### Tuning the lattice parameter a of K2BrCl (P4/mmm) by pressure

Which pressure gives K2BrCl (P4/mmm) a lattice parameter a of 4.5039 Å? The tolerance is 0.0100 Å. Runs with PBE in VASP settle this. The permitted settings are 0, 1.5, 3 and 4.5 GPa. Runs at other settings are not possible.

Starting at 0 GPa gives a value of 4.6363 Å. It is known that pressure usually shortens the lattice parameters. The value reached so far is too high. The next run therefore uses 1.5 GPa. Its result is 4.5098 Å. This is close enough to the target. No further runs are needed.